The question here is at which biaxial strain in the (001) plane the volume per atom of Sr2RuO4 (I4/mmm) reaches 13.59 Å³, within 0.02 Å³. We answer it with PBE calculations in VASP. Runs can be done at -2.4, -1.6, -0.8 and 0 %, but not at any setting in between or beyond.

We start at 0 % and get 13.91 Å³.

So far the value is too high. Since stretching a crystal usually gives it more volume, the next setting to try is -0.8 %, which gives 13.76 Å³.

A straight line through the last two runs reaches the target at about -1.71 %. The nearest available setting is -1.6 %, which gives 13.60 Å³.

That meets the target of 13.59 Å³. The search is complete after three runs.